**Searching crystals that contain strontium for a target effective electron mass**

Question: which of 17 crystals that contain strontium has an effective electron mass of 0.531 mₑ, within 0.030 mₑ? The effective electron mass is calculated one candidate at a time with PBE in CP2K. Geometry relaxation was done separately, with LDA.

The table lists the band gap of each candidate, taken from earlier calculations.

| candidate | structure | band gap (eV) |
|---|---|---|
| Sr2ZrHfS2O4 | I4/m | 2.63 |
| Sr2NbAlO6 | P4/mmm | 0.55 |
| Sr2HfTiO6 | P4mm | 2.70 |
| Sr2ZrHfS5O | Cm | 0.62 |
| BaSrZr2O6 | P4/mmm | 3.30 |
| Sr2ZrHfS4O2 | C2/m | 0.93 |
| SrCaHf2O6 | Amm2 | 4.00 |
| BaSrTi2O6 | P4/mmm | 1.83 |
| Sr3Ti2SnO9 | P-3m1 | 2.64 |
| Sr2HfPbO6 | Amm2 | 1.34 |
| BaSrZrPbO6 | Pmmm | 1.91 |
| Sr2ScNbO6 | Amm2 | 1.52 |
| Sr2HfPbO6 | I4/m | 2.81 |
| BaSrZr2O6 | Pmm2 | 3.29 |
| BaSrZr2O6 | Fm-3m | 3.39 |
| SrTiSnPbO6 | I-4 | 2.75 |
| SrHf2PbO6 | Amm2 | 3.73 |

In earlier results for crystals that contain strontium, band gap and effective electron mass mostly rise together: a larger band gap goes with a larger effective electron mass. The next candidate is chosen on that basis.

The search starts at Sr2NbAlO6, which gives an effective electron mass of 0.402 mₑ.

Below target. Next is Sr2ZrHfS4O2, with a larger band gap of 0.93 eV: 0.296 mₑ.

Sr2ZrHfS4O2 does not follow the trend in band gap and moves away from the target. Proceeding with the remaining candidates. To bring the value up, BaSrZrPbO6 is chosen for its larger band gap (1.91 eV). Result: 0.300 mₑ.

To bring the value up, Sr2HfPbO6 (I4/m) is chosen for its larger band gap (2.81 eV). Result: 0.415 mₑ.

From the last two results on a straight line, the target lies at about 3.72 eV in band gap. The run on SrHf2PbO6 (3.73 eV) gives 0.959 mₑ.

To bring the value down, BaSrZr2O6 (Pmm2) is chosen for its smaller band gap (3.29 eV). Result: 0.549 mₑ.

The result is close enough to 0.531 mₑ, and the search ends with this crystal.